## Finding the biaxial strain in the (11-20) plane that gives AlGa2N3 (P3m1) the wanted volume per atom

Goal: the biaxial strain in the (11-20) plane that brings the volume per atom of AlGa2N3 (P3m1) to 10.987 Å³, within 0.030 Å³. Each run is a calculation with PET-OMAD-S in UPET 0.3.1. For reference, the settings that can be run are -1, 0, +1 and +2 %. Values in between cannot be computed directly.

First run: at 0 %, the value is 11.081 Å³.

The value so far is too high. Since stretching a crystal usually gives it more volume, the next run moves to -1 %, which gives 10.934 Å³.

The search ends without a match. The target of 10.987 Å³ lies between the results of -1 % and 0 %, which are neighbours among the available settings, yet both fall outside the tolerance. -1 % comes closest, at 10.934 Å³. Interpolating linearly between the two gives about -0.6 % for the target.